We ask which of 10 crystals that contain lanthanum has a Fermi velocity of 3.65 ×10⁵ m/s, within 0.20 ×10⁵ m/s. The Fermi velocity is calculated with r2SCAN+SOC in the unnamed code, one candidate at a time.

The volume per atom of every candidate is already known from earlier calculations and is collected below.

<table>
<tr><th>candidate</th><th>structure</th><th>volume per atom (Å³)</th></tr>
<tr><td>LaC2</td><td>I4/mmm</td><td>17.13</td></tr>
<tr><td>LaCd</td><td>CsCl type</td><td>30.38</td></tr>
<tr><td>LaRu2</td><td>P6/mmm</td><td>22.76</td></tr>
<tr><td>La2CdCu</td><td>P4/mmm</td><td>27.08</td></tr>
<tr><td>La2CuPd</td><td>P4/mmm</td><td>24.49</td></tr>
<tr><td>La2CuAg</td><td>P4/mmm</td><td>25.89</td></tr>
<tr><td>LaGa2</td><td>P6/mmm</td><td>23.91</td></tr>
<tr><td>La2CuAu</td><td>P4/mmm</td><td>25.50</td></tr>
<tr><td>LaHfN2</td><td>R-3m</td><td>14.29</td></tr>
<tr><td>LaPd3</td><td>Cu3Au type</td><td>18.54</td></tr>
</table>

Earlier results give a useful pointer here: among crystals that contain lanthanum, those with a larger volume per atom tend, in most cases, to have a lower Fermi velocity.

The first candidate is LaCd, and its Fermi velocity comes out as 2.94 ×10⁵ m/s.

That falls short of the target, which points to a smaller volume per atom. The next candidate is La2CdCu (27.08 Å³), and it yields 3.60 ×10⁵ m/s.

That crystal meets the target within the tolerance, so the search concludes here, having taken two runs.